Which of 12 point defects in crystals that contain magnesium has a defect formation energy of 8.11 eV, within 0.20 eV? We calculate the defect formation energy for one candidate at a time, using PET-OMat-S+D3(BJ) in UPET 0.3.1. The following table gives the outward shift of the neighbours of every candidate, taken from earlier calculations.

| candidate | crystal structure | defect | mean outward shift of neighbours (Å) |
|---|---|---|---|
| MgZnSi2N4 | Pc | Si vacancy (site 1 of 2), cell of 31 atoms | 0.221 |
| MgSiP2 | I-42d | Si vacancy, cell of 31 atoms | -0.516 |
| MgCd4Se5 | R3m | Se vacancy (site 3 of 5), cell of 29 atoms | -0.361 |
| MgZn3O4 | P3m1 | Mg vacancy, −2% biaxial strain in the (0001) plane, cell of 31 atoms | 0.149 |
| Mg2ZnCdO4 | Cm | Zn vacancy, cell of 31 atoms | 0.222 |
| MgZn2O3 | P6_3mc | Mg vacancy, cell of 47 atoms | 0.178 |
| Mg2SeS | P-4m2 | S-on-Se antisite, cell of 32 atoms | -0.095 |
| MgZn3S4 | P3m1 | S vacancy (site 1 of 4), cell of 31 atoms | -0.203 |
| MgZn2S3 | R3m | S vacancy (next to 1 Mg and 3 Zn), cell of 23 atoms | -0.169 |
| CaMg2I6 | – | Mg vacancy, sheet, cell of 26 atoms | -0.098 |
| Mg3Zn2O5 | R-3m | Mg vacancy (site 2 of 2), cell of 39 atoms | 0.119 |
| Mg3ZnO4 | P-42m | Mg vacancy (site 2 of 2), −1% biaxial strain in the (001) plane, cell of 31 atoms | 0.190 |

The choice was guided by earlier results for point defects in crystals that contain magnesium. In that group, those with a larger outward shift of the neighbours mostly have a higher defect formation energy.

1. The search begins with the S vacancy in MgZn2S3. Its defect formation energy is 4.08 eV.
2. The value is too low, so the next crystal needs a larger outward shift of the neighbours. We try the Mg vacancy in MgZn3O4 (0.149 Å) and get 8.16 eV.

This result is within the tolerance, so the search is over. This is the crystal we wanted.